The search covers 12 crystals that contain molybdenum, with a target band gap of 1.4 eV and a tolerance of 0.2 eV. The band gap of one candidate at a time is calculated with HSE06 in VASP 6.6.1.

Values of formation energy for all candidates are available from previous calculations:

```json
[
  {"candidate": "Co2RuMo (P4/mmm)", "formation energy (eV/atom)": 0.3845},
  {"candidate": "BaMoO4 (I4_1/a)", "formation energy (eV/atom)": -2.6247},
  {"candidate": "Au2MoO4 (spinel)", "formation energy (eV/atom)": -0.7243},
  {"candidate": "Ag4WMoO8 (F-43m)", "formation energy (eV/atom)": -1.2420},
  {"candidate": "Ta3MoC4 (Pm-3m)", "formation energy (eV/atom)": -0.4892},
  {"candidate": "Nb2MoO8 (Cmm2)", "formation energy (eV/atom)": -2.4790},
  {"candidate": "Ag2MoO4 (spinel)", "formation energy (eV/atom)": -1.2165},
  {"candidate": "NiMoO4 (Cmcm)", "formation energy (eV/atom)": -1.8579},
  {"candidate": "Li2MoO4 (spinel)", "formation energy (eV/atom)": -2.1865},
  {"candidate": "K2MoO4 (spinel)", "formation energy (eV/atom)": -2.1087},
  {"candidate": "Ga6Mo (Fm-3m)", "formation energy (eV/atom)": 0.0978},
  {"candidate": "ZnMoO4 (P2/c)", "formation energy (eV/atom)": -1.8332}
]
```

As a guide, earlier data on crystals that contain molybdenum show that the band gap is mostly smaller for those whose formation energy is higher. For K2MoO4, the first candidate, the band gap comes out as 6.3 eV. Too high. Moving to a higher formation energy, the next candidate is Ga6Mo (0.0978 eV/atom), with a result of 0.0 eV. The linear estimate from the last two results is a formation energy of about -0.3925 eV/atom. Ta3MoC4, with -0.4892 eV/atom, is the nearest remaining candidate. Its result is 0.0 eV. With the result too low, the search turns to a lower formation energy. Ag2MoO4, with -1.2165 eV/atom, gives 3.7 eV. From a straight line through the last two results, the target corresponds to a formation energy of about -0.7644 eV/atom. The nearest candidate left is Au2MoO4, with -0.7243 eV/atom. It gives 2.0 eV. The search ends without a match. From the results so far and the rule that guided the search, the wanted crystal should have a formation energy between -0.7243 eV/atom and -0.4892 eV/atom, but none of the untried candidates lies in that interval. The closest result was that of Au2MoO4, at 2.0 eV.